Screening gold-doped crystals for a wanted substitution energy

Which of these 15 gold-doped crystals has a substitution energy of 1.96 eV, give or take 0.30 eV? We go through them one by one, computing the substitution energy with PET-OMat-S in UPET.

Each candidate's distance to the site's neighbours is already known from earlier calculations, and the table below lists them:

| candidate | crystal structure | defect | mean distance to neighbours (Å) |
|---|---|---|---|
| AlPtMo6 | Pm-3 | Au-doped, cell of 32 atoms | 2.82 |
| PtIrMo6 | Pm-3 | Au-doped, cell of 32 atoms | 2.83 |
| PtSb2 | Pa-3 | Au-doped, cell of 24 atoms | 2.80 |
| MgPbSeS | R3m | Au-doped, cell of 28 atoms | 2.77 |
| MgZn2O3 | P3m1 | Au-doped, cell of 36 atoms | 2.29 |
| Al3CoCu | P3m1 | Au-doped, cell of 30 atoms | 2.67 |
| In7Pd3 | Im-3m | Au-doped, cell of 40 atoms | 2.91 |
| MgF2 | rutile | Au-doped, +1.5% biaxial strain in the (001) plane, cell of 24 atoms | 2.27 |
| Co3NiSi8 | Cmmm | Au-doped, cell of 24 atoms | 2.51 |
| Ga5Pd | I4/mcm | Au-doped, cell of 24 atoms | 2.78 |
| MgZnO2 | Pmmm | Au-doped, cell of 48 atoms | 2.30 |
| HgS | zinc blende | Au-doped, cell of 54 atoms | 2.49 |
| Mg4ZnO5 | R-3m | Au-doped, cell of 40 atoms | 2.29 |
| Bi2SeO2 | I4/mmm | Au-doped, cell of 25 atoms | 2.57 |
| In2Ni | I4/mcm | Au-doped, cell of 24 atoms | 2.85 |

We lean on earlier results for gold-doped crystals here, which show that those with a larger distance to the site's neighbours mostly have a lower substitution energy.

The first calculation is for Au-doped MgZnO2, and the result is 7.40 eV.

The result is too high, so a crystal with a larger distance to the site's neighbours comes next: Au-doped MgPbSeS, with a distance to the site's neighbours of 2.77 Å. It gives 1.64 eV.

The value is too low. The next choice is therefore Au-doped Al3CoCu, which has a smaller distance to the site's neighbours of 2.67 Å, and its result is −0.20 eV.

For Au-doped Al3CoCu the rule of thumb fails, and the result drifts away from the target. So the distance to the site's neighbours isn't everything, and we carry on. We're below the target, so we pick Au-doped Co3NiSi8, whose distance to the site's neighbours of 2.51 Å is smaller. That gives 2.05 eV.

That matches the target of 1.96 eV, so this is the crystal the search was after.